Which of 11 films with (001) faces that contain oxygen has an ionisation energy of 5.34 eV, within 0.10 eV? Ionisation energy is calculated one candidate at a time with PBEsol in VASP.

Each candidate already has a calculated mean nearest-neighbour distance, listed below.

| candidate | crystal structure | film | mean nearest-neighbour distance (Å) |
|---|---|---|---|
| MgO(001) | – | 10 Å, Mg at the surface | 2.0985 |
| BaCuO2(001) | Cmcm | 4.0 Å | 2.0074 |
| NaLaO2(001) | I4_1/amd | 11.4 Å | 2.3728 |
| LuNbO4(001) | P2/c | 5.2 Å | 1.9142 |
| BeO(001) | P4_2/mnm | 13.4 Å | 1.5940 |
| SiGeO4(001) | P2_1/c | 9.3 Å | 1.7317 |
| ScNbO4(001) | P2/c | 5.1 Å | 1.8893 |
| ZnO(001) | rock salt | 17.1 Å | 2.1296 |
| TiO2(001) | P4_2/mnm | 4.4 Å | 1.8652 |
| AlGaCu2O4(001) | Pnnm | 4.4 Å | 1.8163 |
| HfSO(001) | P2_13 | 8.4 Å | 2.1347 |

The choice is guided by earlier results for films with (001) faces that contain oxygen: where the mean nearest-neighbour distance is larger, the ionisation energy is mostly lower. The first candidate, LuNbO4(001), gives 7.34 eV. The result is too high, so HfSO(001) follows, its mean nearest-neighbour distance larger at 2.1347 Å. Result 5.11 eV. By a straight line through the last two points, the target lies near 2.1120 Å in mean nearest-neighbour distance. MgO(001) (2.0985 Å) is nearest and gives 5.27 eV. This crystal meets the target of 5.34 eV within tolerance. Search ends.